Goal: find the biaxial strain in its plane at which SbAsTe2S (single layer) has a mean nearest-neighbour distance of 2.775 Å, give or take 0.001 Å. Method: LDA in Quantum ESPRESSO. The settings we could run are 0, +0.8, +1.6 and +3.2 %. Nothing in between was computed.

At 0 % the result is 2.768 Å. Stretching a crystal usually moves its atoms apart. Given that the value is too low, +1.6 % is the sensible next setting, and it gives 2.783 Å. Drawing a straight line through the last two results puts the target near +0.75 %. I ran the nearest setting, +0.8 %, and got 2.775 Å. Close enough to the target of 2.775 Å. Done after three runs.